We want the density of BaTiO3 (Amm2) to come to 6.24 g/cm³, within 0.01 g/cm³, by changing the biaxial strain in the (001) plane. Calculations with PET-OMAD-S in UPET 0.3.1 show when it does. The choice is limited to -3, -2, -1 and 0 %, the only settings at which runs can be made.

We start at 0 % and get 6.06 g/cm³. Because stretching a crystal usually lowers its density, a value that is too low points to −2 %. That run gives 6.24 g/cm³. This meets the target within the tolerance, and the search ends.